At which thickness of a film with (001) faces does In2WO6 (P4_2/mnm) reach an electron affinity of 3.824 eV, within 0.040 eV? We settle this with r2SCAN calculations done in the unnamed code. The available settings are 4.8, 9.6, 14.5 and 19.3 Å, and any answer must come from this list.

At 9.6 Å, the starting point, the result is 3.115 eV.

This is too low. A single run says nothing about which way the value moves, so we tried 14.5 Å as well and got 3.114 eV.

The direction was wrong. On the other side, at 4.8 Å, the result is 3.816 eV.

This result is inside the tolerance, so the search is complete.